Finding a target shear modulus within crystals that contain potassium

Which of 15 crystals that contain potassium has a shear modulus of 99.10 GPa, within 4.00 GPa? I calculate the shear modulus with SevenNet-0 in SevenNet 0.13.0, one candidate at a time.

Earlier calculations provide the volume per atom for each candidate, as follows.

```
candidate          structure  volume per atom (Å³)
KMnF3       cubic perovskite                15.500
KHf2BiO6              P4/mmm                14.033
KSrNb2O6              P4/mmm                13.475
KAuSeO6                 P312                15.752
K2TaNbO6              P4/mmm                13.227
KNaTa2O6              P4/mmm                12.861
KTiTlF6                 P3m1                16.690
KLaCd2O4              P4/mmm                16.838
KSrFe4As4               C2/m                19.125
K2NbVO6               P4/mmm                12.490
KMg4AsO3               P-6m2                19.287
K2TaSbO6               Fm-3m                13.033
KLaHf2O6                Pmm2                14.118
K2CuAuO4                Amm2                19.357
K2Na3CuSb2               R3m                30.326
```

For crystals that contain potassium, a larger volume per atom has mostly gone with a lower shear modulus in earlier results, and this guided my choice. For KLaCd2O4, the first candidate, I get 26.97 GPa. Too low, so next comes K2NbVO6 with a smaller volume per atom of 12.490 Å³, giving 99.55 GPa. This is the crystal I was looking for.